Screening crystals that contain silicon for a target minimum direct gap

The workflow calculates the minimum direct gap of 10 crystals that contain silicon, one at a time. It stops when a result lies within 0.090 eV of 1.099 eV. The calculations use r2SCAN+SOC in VASP 6.6.1.

Each candidate's mean atomic mass is available before the search starts. The values are as follows.

```
candidate,structure,mean atomic mass (u)
SiGeSn2,P-4m2,84.53
SiC,zinc blende,20.05
SiPbC2,P-4m2,64.83
GeSiC2,P-4m2,31.18
SiSn,wurtzite,73.40
SiGe,wurtzite,50.36
SiSnC2,P-4m2,42.70
Mg2Si,antifluorite,25.56
SiGe,zinc blende,50.36
Si3As4,P-43m,54.85
```

Among crystals that contain silicon, a higher mean atomic mass mostly goes with a smaller minimum direct gap. The search uses this to choose the next candidate.

The search begins with SiSn, which gives a minimum direct gap of 0.351 eV. The value falls short of the target. A crystal with a lower mean atomic mass is chosen next: SiPbC2, at 64.83 u. It gives 1.143 eV. This crystal meets the tolerance. The search among candidates is complete.